For VReMo2S8 (Imm2), we search for the biaxial strain in the (010) plane that gives a strain normal to the plane of 1.112 %, within 0.100 %. Each run uses rev-vdW-DF2 in VASP 6.6.1. We can run the calculations only at -2.4, -1.2, +1.2 and +2.4 %.

We begin with +2.4 %, which gives −1.000 %.

The current value is too low. Physics tells us that a crystal that is stretched in a plane usually gets thinner across it. On that basis we pick +1.2 % next and get −0.509 %.

From the last two runs, a linear estimate gives about −2.8 %. The nearest setting we can use is −2.4 %, and it gives 1.073 %.

This lies within the tolerance, so the search stops here after three runs.